At what strain along [0001] under uniaxial stress is the minimum direct gap of GaInCu2O4 (P-6m2) equal to 0.82 eV, within 0.01 eV? PBE calculations in VASP 6.6.1 give the answer. The search is limited to -0.75, 0, +0.75 and +1.5 %, as runs at other settings are not possible.

Starting at +1.5 % gives 0.70 eV. Starting at the extreme setting left a value that is too low. Every remaining setting lies on one side. The next run uses +0.75 % and gives 0.74 eV. By a straight line through the last two points, the target lies at about -0.75 %. -0.75 % is the nearest setting and gives 0.82 eV. This is within the tolerance of the target, so the search ends.